## Finding the biaxial strain in the (0001) plane that gives SiPbAs2 (R3m) its wanted density

This search asks at which biaxial strain in the (0001) plane SiPbAs2 (R3m) reaches a density of 5.81 g/cm³, within 0.01 g/cm³. MACE with MACE-MPA-0+D3(BJ) supplies the values. Only the settings -1.5, -0.75, 0, +0.75 and +1.5 % are available for a run, and the search stays within them.

At 0 %, the first calculation yields 5.87 g/cm³.

So far the value is too high. We know that stretching a crystal usually lowers its density. This points to +0.75 % as the next setting, and it yields 5.81 g/cm³.

This lies within the tolerance, so the search stops after two runs.